The maximum zone-centre phonon frequency without LO shift of crystals that contain germanium: a targeted screening

The maximum zone-centre phonon frequency without LO shift of 11 crystals that contain germanium is to be calculated with PBEsol in GPAW, one candidate at a time, until one meets 491 cm⁻¹ within 10 cm⁻¹. The candidates and their mean nearest-neighbour distances, known from earlier calculations, are listed below.

```
candidate              mean nearest-neighbour distance (Å)
Co2NiGe (Heusler)                                     2.43
CaMgGe (half-Heusler)                                 2.91
Li2CdGe (Heusler)                                     2.75
SrAlGe (P-6m2)                                        2.79
KGeI2Br (P4/mmm)                                      3.04
Ni2Ge3 (P-3m1)                                        2.45
GeSn2C (R3m)                                          2.32
SiGe (Pmna)                                           2.38
SiGe2Sn (I-42d)                                       2.47
Ge7C (P3m1)                                           2.29
Ge2SnS3 (Immm)                                        2.67
```

Previous results for crystals that contain germanium suggest that their maximum zone-centre phonon frequency without LO shift mostly falls as the mean nearest-neighbour distance rises, being lower where the mean nearest-neighbour distance is larger. This relation guided which candidates were tried.

The first calculation, for Co2NiGe, yields 271 cm⁻¹. The result is below the target, so Ge7C, with a smaller mean nearest-neighbour distance of 2.29 Å, is calculated next and gives 614 cm⁻¹. A straight line through the last two results puts the target at a mean nearest-neighbour distance of about 2.34 Å. Of the remaining candidates, GeSn2C comes closest (2.32 Å), and it gives 524 cm⁻¹. To bring the result down, we choose a crystal with a larger mean nearest-neighbour distance, SiGe at 2.38 Å, which gives 488 cm⁻¹. Its value matches the target of 491 cm⁻¹ within the tolerance, so this crystal is the one the search was looking for.